# Net spin moment per atom as a selection criterion for crystals that contain zinc

A net spin moment per atom of 0.80 μB, within 0.04 μB, is the target of this search among 9 crystals that contain zinc. For each candidate, the net spin moment per atom is obtained from a separate r2SCAN calculation in VASP.

The density of states near the Fermi level of each candidate, known from earlier calculations, is listed below.

| candidate | DOS within 0.2 eV of the Fermi level (states/eV per atom) |
|---|---|
| Zn3Cu2O5 (Imm2) | 0.345 |
| MnZn (CsCl type) | 0.483 |
| Ba2ZnOsO6 (Fm-3m) | 0.460 |
| ZnCo3C (Pm-3m) | 0.684 |
| MnZn3 (Cu3Au type) | 0.474 |
| NdZn2Si2 (I4/mmm) | 0.824 |
| Zn4CuO5 (I-4m2) | 0.215 |
| Zn2CdCuO4 (P3m1) | 0.192 |
| MnZn2 (P4/mmm) | 0.484 |

Earlier results for crystals that contain zinc show that those with a higher density of states near the Fermi level mostly have a larger net spin moment per atom. This is used to guide the choice of candidates.

1. The calculation of Ba2ZnOsO6 is carried out first and gives 0.20 μB.
2. A higher density of states near the Fermi level is sought in the next candidate because the last result lies below the target. This leads to ZnCo3C, with 0.684 states/eV per atom, which gives 0.92 μB.
3. A lower density of states near the Fermi level is sought in the next candidate because the last result lies above the target. This leads to MnZn2, with 0.484 states/eV per atom, which gives 1.14 μB.
4. The calculation of MnZn2 does not follow the rule of thumb, as the result moved away from the target. Other factors besides the density of states near the Fermi level are thus involved, and the search continues. A lower density of states near the Fermi level is sought in the next candidate because the last result lies above the target. This leads to MnZn3, with 0.474 states/eV per atom, which gives 0.81 μB.

With this result inside the tolerance, the crystal is identified as the one sought, after four runs.